# Finding the biaxial strain in the (001) plane at which V2MoO8 (Cmm2) reaches a set maximum zone-centre phonon frequency without LO shift

The aim is the biaxial strain in the (001) plane at which the maximum zone-centre phonon frequency without LO shift of V2MoO8 (Cmm2) comes to 934 cm⁻¹, within 4 cm⁻¹. The runs use PBEsol in the unnamed plane-wave code. The accessible settings are limited to -2, -1, 0, +1 and +2 %.

At −2 %, the first run yields 1016 cm⁻¹. An extreme setting was tried first and returned a value above the target. The search continues on the one side left, with −1 %, which gives 989 cm⁻¹. The linear estimate from the last two runs is about +1.0 %. The closest setting available is +1 %, which gives 952 cm⁻¹. A straight line through the two latest results meets the target near +2.0 %, so the next run uses +2 % and gives 936 cm⁻¹. This matches the target within the tolerance. The search ends here, after four runs.